## Selection from crystals that contain germanium by effective electron mass

The search covers 11 crystals that contain germanium, with a target effective electron mass of 0.37 mₑ and a tolerance of 0.02 mₑ. Calculations are made with PBEsol in GPAW, one candidate at a time. The crystal structures were relaxed with r2SCAN before these calculations.

Earlier calculations give the following values of minimum direct gap for the candidates.

```
candidate          minimum direct gap (eV)
SiGeO4 (P2_1/c)                      2.888
Ge7C5 (R3)                           0.713
ScInSiGeO7 (P1)                      3.229
BaHgGeSe4 (Ama2)                     1.274
ZrGe2SnO6 (Fm-3m)                    1.583
ZrGeO4 (P4/nbm)                      3.445
Si2GePbO8 (P3m1)                     1.375
Zn2GeSn2O8 (C2/m)                    1.228
GeSnTeSe (R3m)                       0.445
Cd2GeSn2O8 (C2/m)                    0.710
GeO2 (P6_222)                        3.269
```

The choice is guided by a trend seen in earlier results for crystals that contain germanium: the minimum direct gap and the effective electron mass mostly rise together.

First, Zn2GeSn2O8 is calculated. Its effective electron mass is 0.20 mₑ. Too low. A larger minimum direct gap is chosen next, that of ZrGe2SnO6 (1.583 eV), which yields 0.30 mₑ. The result is too low. SiGeO4, whose minimum direct gap is larger at 2.888 eV, follows and gives 0.36 mₑ. The crystal sought is thus identified after three runs.